Among 10 crystals that contain phosphorus, one is sought whose minimum direct gap equals 1.712 eV within 0.100 eV. The candidates are calculated one after the other with BLYP in Quantum ESPRESSO. The geometries used here come from a relaxation carried out beforehand with PBEsol.

For each candidate, the already known mean atomic mass is listed below.

```
candidate  structure  mean atomic mass (u)
Ba2PCl          R-3m                    85
LiZnPS4          I-4                    33
NiSi3P4        I-42m                    33
AlTlP2           R3m                    73
Al4AsP3          R3m                    34
NaPF6            R-3                    21
LiZnPSe4         I-4                    60
LiZnPTe4         I-4                    88
NbPO5         P4/nmm                    29
Ag5PS4Cl2       Amm2                    64
```

Among crystals that contain phosphorus, the minimum direct gap has in earlier results mostly fallen as the mean atomic mass rises, and the search is guided accordingly.

1. The search begins with LiZnPSe4. Its minimum direct gap is calculated to be 2.046 eV.
2. As the value exceeds the target, the next candidate should have a higher mean atomic mass. This is Ag5PS4Cl2, at 64 u, which gives 1.720 eV.

This crystal therefore satisfies the condition, and the search ends after two runs.